Determination of the share of Ta replaced by V at which ZrTaCN (P3m1) reaches a specified density

The question addressed here is what share of Ta replaced by V gives ZrTaCN (P3m1) a density of 7.7 g/cm³, within 0.2 g/cm³. It is answered by a sequence of PBEsol calculations in the unnamed code. Calculations are available only at the following settings: 0, 25, 50, 75 and 100 %.

Starting at 0 %, the value obtained is 10.6 g/cm³. At the extreme setting used first, the value was too high. This leaves only the settings on one side to be tried. The run at 25 % gives 9.6 g/cm³. Linear estimation from the two latest results suggests a setting of about 72 %. The nearest one available, 75 %, returns 7.7 g/cm³. This lies within the tolerance around the target of 7.7 g/cm³, and the search ends after three runs.